Aim: find the biaxial strain in the (11-20) plane at which CdTe (wurtzite) has a band gap of 0.387 eV, within 0.020 eV, using PBEsol in the unnamed code. Runs are possible only at 0, +1, +2 and +3 %.

At 0 %, the first run gives 0.688 eV. Because the first run already sits at the end of the available range and its result is too high, the search continues on the one remaining side with +1 %, which yields 0.594 eV. The linear estimate from the last two runs is about +3.2 %, so the next run is at +3 %, the nearest setting: 0.387 eV. This meets the target of 0.387 eV within tolerance, and no further runs are needed.

Below are all runs from this page, in the order they were made.

```
strain (%)  band gap (eV)
0                   0.688
1                   0.594
3                   0.387
```